Search over biaxial strain in the (10-10) plane for a chosen volume per atom of CdS (wurtzite)

Search over biaxial strain in the (10-10) plane for CdS (wurtzite): the volume per atom should come to 25.09 Å³ within 0.03 Å³. Calculations: SevenNet-l3i5+D3(BJ), SevenNet. Runs are limited to -1, 0, +1 and +2 %.

First run at +1 %: 25.45 Å³. The last result is too high, and stretching a crystal usually gives it more volume. The next run therefore uses 0 % and gives 25.28 Å³. From a linear estimate, the target lies at about −1.1 %. Running the nearest setting, −1 %: 25.09 Å³. That is near enough to 25.09 Å³, so the search ends after three runs.